We used VASP with optB88-vdW to work out which biaxial strain in the (10-10) plane gave BaAu2 (P6/mmm) a Fermi velocity of 6.227 ×10⁵ m/s, allowing 0.005 ×10⁵ m/s either way. Only the settings -1, -0.5, 0, +0.5 and +1 % are admissible for the calculations.

The first run, at 0 %, gave 6.257 ×10⁵ m/s. The value so far was too high. One point could not tell us the direction, so a second run at −0.5 % was needed, and it gave 6.296 ×10⁵ m/s.

Going by a straight line through the two latest results, the target sat at roughly +0.38 %. The closest setting on offer was +0.5 %, which came out at 6.227 ×10⁵ m/s. That was within the tolerance, so we stopped there.